## Determination of the strain along [1-100] under uniaxial stress at which WMoSe2S2 (P-6m2) reaches a specified minimum direct gap

The aim is to determine the strain along [1-100] under uniaxial stress for which WMoSe2S2 (P-6m2) attains a minimum direct gap of 1.16 eV, within a tolerance of 0.01 eV. The calculations are carried out in the unnamed plane-wave code with PBE+D3(BJ). Calculations are available only at the following settings: -0.75, 0, +0.75 and +1.5 %.

Starting at +0.75 %, the value obtained is 1.11 eV. The result lies below the target. To establish the direction of the trend, a second run is performed at -0.75 %, with the result 1.20 eV. From the last two runs, a linear estimate puts the target at about -0.08 %. Of the settings available, 0 % lies closest, and there the result is 1.16 eV. This is close enough to the target of 1.16 eV to satisfy the tolerance. The search therefore ends, having required three runs.